**Target mean nearest-neighbour distance of Ta3AlC2 (P6_3/mmc): scan over biaxial strain in the (0001) plane**

This search looked for the biaxial strain in the (0001) plane at which Ta3AlC2 (P6_3/mmc) had a mean nearest-neighbour distance of 2.2793 Å, within 0.0008 Å. All runs used PET-OMAD-S in UPET 0.3.1. Runs could be carried out only at -2, -1, 0, +1 and +2 %.

At 0 %, the first calculation gave 2.2889 Å. The next setting followed from physics: stretching a crystal usually moves its atoms apart. As the value was too high, we ran −2 %, which gave 2.2788 Å. This was within the tolerance, and the search ended there.